**The share of Bi replaced by Sb that gives Ba2ZnBi2 (Ibam) a chosen lattice parameter b**

The task is to find the share of Bi replaced by Sb that brings the lattice parameter b of Ba2ZnBi2 (Ibam) to 14.4652 Å, within 0.0100 Å. Each run uses PBE in VASP 6.6.1. Runs are possible at 0, 25, 50, 75 and 100 % only.

A first run at 75 % returns 14.3688 Å. That falls short of the target. To learn which way to go, a second run at 100 % follows and returns 14.3087 Å. By a linear estimate from the last two runs, the target lies at about 35 %. At the nearest setting, 25 %, the result is 14.4928 Å. Since the results at 25 % and 75 % bracket the target, the search continues at 50 %, between the two. This gives 14.4308 Å. The search ends without a match. The results for 25 % and 50 %, two adjacent settings, enclose 14.4652 Å but both miss the tolerance. Of the two, 25 % comes closest with 14.4928 Å. Interpolating linearly between them gives an estimate of about 36 %.